### Searching crystals of space group P6_3/mmc that contain silicon for a wanted value of shear modulus

The exercise asked which of 12 crystals of space group P6_3/mmc that contain silicon had a shear modulus of 88.95 GPa, within 4.00 GPa. The shear modulus was calculated with PBEsol in the unnamed code, one candidate at a time. The formation energy of each candidate was already known from earlier calculations and is listed below.

| candidate | formation energy (eV/atom) |
|---|---|
| Al3SiC2 | 0.1280 |
| MnAl2Si | -0.3324 |
| Ti2SiN | -1.3737 |
| V4SiC3 | -0.5967 |
| Ta3SiC2 | -0.6171 |
| HfTiSi | -0.6262 |
| Ti3SiC2 | -0.9301 |
| Ta4SiC3 | -0.6434 |
| LaZnSi | -0.6651 |
| LiLaSi | -0.5231 |
| MgHfSi | -0.2016 |
| Mn3Si | -0.2626 |

For crystals of space group P6_3/mmc that contain silicon, earlier results indicated that a higher formation energy mostly went with a lower shear modulus. We used this to choose among the candidates.

The first candidate was Ta4SiC3, whose shear modulus came out as 159.40 GPa.

The last value exceeded the target, so Al3SiC2, with its higher formation energy of 0.1280 eV/atom, was calculated next, giving 57.35 GPa.

Treating the last two results as lying on a straight line suggested a formation energy of about -0.1109 eV/atom, so MgHfSi, with -0.2016 eV/atom, was calculated next, yielding 55.92 GPa.

For MgHfSi, the result went the wrong way despite the rule of thumb. Clearly formation energy was not all that mattered, and the search continued. Since the value was below the target, the search moved to a lower formation energy with LiLaSi, at -0.5231 eV/atom, which gave 42.61 GPa.

Contrary to the rule of thumb, the value for LiLaSi lay further from the target, which showed that formation energy alone did not decide the outcome. We continued. Since the value was below the target, the search moved to a lower formation energy with HfTiSi, at -0.6262 eV/atom, which gave 84.96 GPa.

With the value inside the tolerance around the target of 88.95 GPa, this crystal was the answer, found after five runs.